In this example we had 12 crystals of space group I-4m2 and wanted to find one with a Young's modulus of 100.6 GPa, within 7.0 GPa. We calculated the Young's modulus with PET-OMAD-S+D3(BJ) in UPET, one candidate at a time.

For each candidate, the mean nearest-neighbour distance was available from earlier calculations, and we gathered these values into the table below.

```
candidate    mean nearest-neighbour distance (Å)
Ga4InN5                                   1.9620
Ga4InSb5                                  2.6351
AlGa2N3                                   1.9102
AlGa2Sb3                                  2.6193
Al2InSbAs2                                2.5152
Mg5Te3Se2                                 2.6365
AlGa2As2N                                 2.2247
Al5As2P3                                  2.3722
AlGa2P3                                   2.3371
Al2GaSbAs2                                2.4784
Zn2BeSeS2                                 2.2288
MgZn3Cd4Te8                               2.6597
```

Among crystals of space group I-4m2, a larger mean nearest-neighbour distance had mostly gone together with a lower Young's modulus in earlier results. This pattern helped us decide which candidate to try.

1. As the first candidate we took AlGa2As2N. The result was 111.0 GPa.
2. The last value was too high, so we looked for a larger mean nearest-neighbour distance. With 2.2288 Å, Zn2BeSeS2 fit, and it gave 96.4 GPa.

This was the crystal we had been looking for, so the search stopped here.